# Setting the volume per atom of KCl (rock salt) by biaxial strain in the plane normal to [111]

For KCl (rock salt), I searched for the biaxial strain in the plane normal to [111] that gives a volume per atom of 33.29 Å³, within 0.05 Å³. The runs used PBE in the unnamed plane-wave code. I can only run it at -2.5, -2.08, -1.67, -1.25, -0.83, 0, +0.42, +0.83, +1.67, +2.08 and +2.5 %.

At +0.83 %, the first result is 32.77 Å³. Right now the value is too low. Since stretching a crystal usually gives it more volume, I moved to +2.08 %. The value there is 33.18 Å³. The linear estimate from the last two runs is about +2.42 %. I used +2.5 %, the closest setting, and got 33.31 Å³. This is close enough to 33.29 Å³. The search ends after three runs.